**The strain along [110] under uniaxial stress at which MnFeCoSn (F-43m) reaches a given volume per atom**

Target: a volume per atom of 12.621 Å³ for MnFeCoSn (F-43m), within 0.005 Å³. Variable: strain along [110] under uniaxial stress. Method: PBEsol in VASP 6.6.1. The set of possible settings is fixed. It consists of -2.25, -1.5, -0.75 and 0 %.

First run: 0 %, giving 12.713 Å³. Because stretching a crystal usually gives it more volume and the current value is too high, the next setting to try is −0.75 %. This yields 12.678 Å³.

A straight line through the last two runs reaches the target at about −1.97 %. The nearest available setting is −2.25 %. It gives 12.619 Å³. The tolerance is met. The search stops here.